**Setting the band gap of SiC (P3m1) by adjustment of biaxial strain in the (11-20) plane**

For SiC (P3m1), the biaxial strain in the (11-20) plane is varied until the calculated band gap equals 2.105 eV within 0.010 eV. All runs use r2SCAN in VASP 6.6.1. Only the following settings can be evaluated: 0, +0.75, +1.5 and +2.25 %.

The search begins at 0 %, which gives 2.351 eV. The first run used the setting at one end of the available range, and its result was too high. Only settings on one side therefore remain, and the next run uses +1.5 %. It gives 2.186 eV. From a straight line through the previous two points, the target should be reached at roughly +2.24 %. The next run, at +2.25 %, gives 2.110 eV. This is within tolerance. The setting +2.25 %, giving 2.110 eV, is therefore accepted after three runs.

All runs discussed in the preceding text are summarized in the table below, in order of execution.

| strain (%) | band gap (eV) |
|---|---|
| 0 | 2.351 |
| 1.5 | 2.186 |
| 2.25 | 2.110 |